This section seeks the thickness of a film with (001) faces for which BaCl2 (Pnma) attains a band gap of 4.96 eV, allowing a deviation of 0.03 eV. The band gap is calculated with rev-vdW-DF2 using VASP 6.6.1. The crystal structures used in these calculations had previously been relaxed with r2SCAN. Runs were possible at 4.7, 9.4, 14 and 18.7 Å only, and the discussion below is confined to these settings.

As a starting point, the calculation at 18.7 Å gives 4.86 eV.

The value obtained at the extreme setting used first is too low. This leaves only the settings on one side to be examined, beginning with 14 Å, for which the calculation gives 4.87 eV.

Although the change went the right way, it fell short of the target, so the setting is advanced to 9.4 Å. The result there is 4.98 eV.

The deviation from the target is within the tolerance. The search is accordingly complete after three runs.